The question is at which strain along [1-100] under uniaxial stress the mean nearest-neighbour distance of Hf2Ta3C5 (R-3m) reaches 2.2457 Å, within 0.0002 Å. I answered it with PBEsol calculations in GPAW. Runs are possible only at -1, -0.5, 0, +0.5 and +1 %.

At 0 %, the first run gives 2.2445 Å. The value so far is too low. Since stretching a crystal usually moves its atoms apart, the next run was +0.5 %, which gave 2.2451 Å. The last two runs give a linear estimate of about +1.00 %. The next run is at +1 %, the nearest setting, and gives 2.2457 Å. The result is within the tolerance. The search is finished after three runs.